My question here is simple: what biaxial strain in the (010) plane brings the density of Zn4S3O (Cm) to 4.45 g/cm³, give or take 0.01 g/cm³? To find out, I ran PET-OMAD-S calculations in UPET. Only the following settings could be computed: -2.4, -1.2, 0, +1.2 and +2.4 %.

My first run, at 0 %, gives 4.52 g/cm³. So far the value was too high. It is well established that stretching a crystal usually lowers its density, so the next setting to try was +1.2 %, and it gave 4.45 g/cm³. So +1.2 % does it, giving 4.45 g/cm³. The search needed two runs.